I looked for one of 14 crystals of space group P-4m2 with a volume per atom of 20.280 Å³ within 0.800 Å³, calculating the candidates one by one with WC in SIESTA.

The table below lists each candidate together with its mean atomic mass, known beforehand.

```
candidate   mean atomic mass (u)
ZnHgS2                      82.5
GaInN2                      53.1
Li2NbSe2                    52.9
HgCdSe2                    117.7
ZrTiO4                      33.8
GaAlN2                      31.2
GaInAs2                     83.6
ScAlN2                      25.0
Li2TaSe2                    70.6
In4Sb3P                    106.9
Ga3CuP2Se2                  61.6
TlCuS2                      83.0
Cu3PtAs2                    89.3
B2AsN                       27.6
```

Within crystals of space group P-4m2, earlier results point to a larger volume per atom for those with a higher mean atomic mass in most cases, so I used that as a guide.

1. I started with ZnHgS2, which came out at 22.656 Å³.
2. With the result too high, I turned to Li2TaSe2, which has a lower mean atomic mass (70.6 u), and obtained 20.181 Å³.

So this is the crystal in question, and the search ended after two runs.